**Tuning the volume per atom of Si3SnO8 (Pmmm) by share of Si replaced by Ge**

At which share of Si replaced by Ge does the volume per atom of Si3SnO8 (Pmmm) reach 9.66 Å³, within 0.06 Å³? MACE-MPA-0 calculations in MACE answer this. The available settings are 0, 33.3, 66.7 and 100 %, and no others.

A first calculation at 100 % yields 10.48 Å³. The first run used an end setting of the range and its result was too high, so only settings on one side remain. The next is 66.7 %, which gives 10.04 Å³. A linear estimate based on the last two runs gives about 38 %. The closest setting available is 33.3 %, with 9.64 Å³. That meets the target 9.66 Å³ within the tolerance. Search complete after three runs.

All runs described above appear below in the order in which they were carried out.

| share replaced (%) | volume per atom (Å³) |
|---|---|
| 100 | 10.48 |
| 66.7 | 10.04 |
| 33.3 | 9.64 |